At what pressure does the maximum atomic spin moment of Co2Ir (I4/mmm) reach 1.460 μB, within 0.005 μB? Calculations with PW91 in VASP were used to find out. Bear in mind that we can only look at 0, 2.5, 5 and 10 GPa, since those are the settings for which runs can be done here.

The first run, at 0 GPa, gives 1.483 μB.

The first run sat at one end of the available settings and its value came out too high. That leaves only the settings on one side, so the next run uses 5 GPa, which gives 1.435 μB.

A straight line through the last two runs reaches the target at about 2.4 GPa. The nearest available setting is 2.5 GPa, which gives 1.459 μB.

That meets the target within the tolerance, which ends the search after three runs.